The question is which of 14 crystals of space group P1 that contain phosphorus has an effective hole mass of 0.27 mₑ, within 0.01 mₑ. The effective hole mass is calculated for one candidate at a time, with PBEsol in VASP.

We already have the band gap of each candidate from earlier calculations. The values are as follows.

| candidate | band gap (eV) |
|---|---|
| AlGa7In4As6P6 | 0.308 |
| Al5InAs3P3 | 1.361 |
| AlGa6InAs4P4 | 0.968 |
| Zn4AsPH2O10 | 2.778 |
| Al4GaAs2P3 | 1.376 |
| AlIn4SbAsP3 | 0.550 |
| Cd4Si3GeAs4P4 | 0.895 |
| B3PC6N2 | 1.594 |
| Al2GaAs2P | 1.273 |
| AlGa10InAs2P10 | 0.476 |
| AlGa4InAs3P3 | 0.871 |
| Al12BiSb2As3P6 | 0.511 |
| Ga4In2As3P3 | 0.579 |
| Al2GaIn3As4P2 | 0.663 |

We use a rule from earlier results for crystals of space group P1 that contain phosphorus. In these crystals, the effective hole mass mostly rises with the band gap. So a larger band gap points to a larger effective hole mass.

The first candidate is Al2GaIn3As4P2. Its effective hole mass comes out at 0.13 mₑ.

This is below the target. A larger band gap should help. AlGa4InAs3P3 has a band gap of 0.871 eV, and its result is 0.14 mₑ.

The value is too low. We therefore choose a crystal with a larger band gap. That crystal is Cd4Si3GeAs4P4, with 0.895 eV. It gives 0.16 mₑ.

The value lies below the target. So the next candidate should have a larger band gap. We take AlGa6InAs4P4, whose band gap is 0.968 eV. The result is 0.14 mₑ.

AlGa6InAs4P4 did not bring the value closer to the target. The rule of thumb fails in this case. So the band gap does not settle everything. We go on with the search. Since the result is too low, the next candidate has a larger band gap. It is Al2GaAs2P, whose band gap is 1.273 eV. The calculation gives 0.22 mₑ.

A linear estimate suggests a band gap of about 1.464 eV. No remaining candidate is closer to this than Al4GaAs2P3, at 1.376 eV. The calculation gives 0.28 mₑ.

The value meets the target of 0.27 mₑ. The search ends with this crystal.